On the choice of biaxial strain in the (0001) plane that gives Cd4TeS3 (P3m1) a desired density

This section follows a search for the biaxial strain in the (0001) plane that gives Cd4TeS3 (P3m1) a density of 5.204 g/cm³, within 0.010 g/cm³, the density being calculated with PET-MAD-S 1.6 in UPET. The search is confined to the settings -3.6, -2.4, -1.2 and 0 %, since these are the only ones at which a run can be made.

A first calculation at −1.2 % yields 5.141 g/cm³.

It is known that stretching a crystal usually lowers its density. With the current value too low, this fixes the side on which the search must continue, and the run with −2.4 % returned 5.211 g/cm³.

This meets the target 5.204 g/cm³ within the tolerance, which concludes the search after two runs.